### Determination of the pressure that yields a prescribed band gap in HfPbO3 (cubic perovskite)

For HfPbO3 (cubic perovskite), the pressure giving a band gap of 2.504 eV within 0.004 eV is searched for, using PBE as implemented in Quantum ESPRESSO. The settings considered here are restricted to 0, 4, 8 and 16 GPa.

A first calculation at 4 GPa gives 2.467 eV.

The result falls short of the target. A second run, at 0 GPa, is needed to establish the direction, and it gives 2.396 eV.

The last step went in the wrong direction, so 8 GPa, on the other side, is tried next. It gives 2.497 eV.

The previous step fell short in the right direction. The next run is therefore made at 16 GPa, giving 2.506 eV.

This lies within the tolerance, and the search was concluded after four runs.

An exact value of 2.504 eV would correspond, by interpolation between the runs, to roughly 14.22 GPa.

All runs described above are listed in the table below in the order in which they were performed.

```
pressure (GPa)  band gap (eV)
4                       2.467
0                       2.396
8                       2.497
16                      2.506
```